We seek the pressure at which the volume per atom of GeO2 (rutile) equals 9.08 Å³ to within 0.02 Å³. The calculations use r2SCAN+D3(BJ)-ATM as implemented in the unnamed code. Runs are limited to 0, 5, 10 and 15 GPa, and no intermediate settings are available.

We begin at 0 GPa, which gives 9.26 Å³. So far the value is too high. It is known that pressure lowers the volume per atom. The search therefore moves to 10 GPa, which gives 8.93 Å³. From the last two runs, a linear estimate puts the target at roughly 5.5 GPa. The run at 5 GPa, the nearest available setting, gives 9.08 Å³. This lies within the tolerance, and the search is complete after three runs in total.